Determination of the biaxial strain in the (100) plane at which SiO2 (rutile) attains a specified volume per atom

The aim is a volume per atom of 7.479 Å³ (tolerance 0.020 Å³) for SiO2 (rutile), to be reached by adjusting the biaxial strain in the (100) plane. All runs are carried out with LAMMPS at the BKS level. No settings other than -2, -1, 0, +1 and +2 % are available for runs.

A first calculation is made at 0 %, with the result 7.625 Å³. The current value being too high, the next setting is taken on the side indicated by the fact that stretching a crystal usually gives it more volume. At −2 %, 7.445 Å³ is found.

The target lies between the results at −2 % and 0 %, so −1 % is tried next. It gives 7.535 Å³. Between the neighbouring settings −2 % and −1 % no further setting is available, and the target of 7.479 Å³ falls between their results. Neither result is within the tolerance. The best approximation is 7.445 Å³, obtained at −2 %. By interpolation along a straight line, the target would be reached at about −1.6 %.